The task was to find a crystal with a formation energy of -1.258 eV/atom, within 0.100 eV/atom, among 12 crystals that contain silicon. Calculations used r2SCAN+D4 in VASP, one crystal after another. Earlier work had computed the mean nearest-neighbour distance for all candidates. The values follow.

| candidate | mean nearest-neighbour distance (Å) |
|---|---|
| SiO2 (P3_121) | 1.611 |
| SiTe2 (Ibam) | 2.524 |
| LaZnSi (P6_3/mmc) | 2.703 |
| SiO2 (I4_1/amd) | 1.758 |
| Si2SeS3 (P-3m1) | 2.330 |
| SiTeS (Ima2) | 2.266 |
| Si3N4 (Fd-3m) | 1.798 |
| Mg3ZnSi2 (Pn-3m) | 2.681 |
| MgZn7Si4 (P-43m) | 2.524 |
| Si3N4 (I-43d) | 1.740 |
| ZnSiN2 (R3m) | 1.771 |
| Zn2Si (antifluorite) | 2.518 |

Among crystals that contain silicon, a larger mean nearest-neighbour distance had mostly gone with a higher formation energy in earlier results. We used this to choose.

We started with Si2SeS3. It gave -0.618 eV/atom.

The result was above the target. We chose SiTeS, whose mean nearest-neighbour distance was smaller at 2.266 Å. It gave -0.401 eV/atom.

SiTeS moved the result away from the target, contrary to the rule. Other things besides mean nearest-neighbour distance mattered. The search went on. To bring the value down, we try Si3N4 (Fd-3m), with a mean nearest-neighbour distance of 1.798 Å, which is smaller. It returns -1.248 eV/atom.

This was the one. It met the target of -1.258 eV/atom, and the search ended after three runs.